### Setting the mean nearest-neighbour distance of In2AsP (Pm) through control of biaxial strain in the (001) plane

For In2AsP (Pm), the biaxial strain in the (001) plane is sought at which the mean nearest-neighbour distance comes to 2.586 Å, with a tolerance of 0.001 Å. Each run uses PET-MAD-S 1.6 as implemented in UPET. The available runs are restricted to the settings 0, +0.8, +1.6 and +2.4 %.

At 0 %, the first run yields 2.579 Å. As the current value is too low and stretching a crystal usually moves its atoms apart, the search moves to +1.6 %. The result there is 2.590 Å.

A straight line through the last two runs reaches the target at about +1.02 %. The nearest available setting is +0.8 %, which gives 2.586 Å. The value is within the tolerance of the target, so the search stops here, after three runs in total.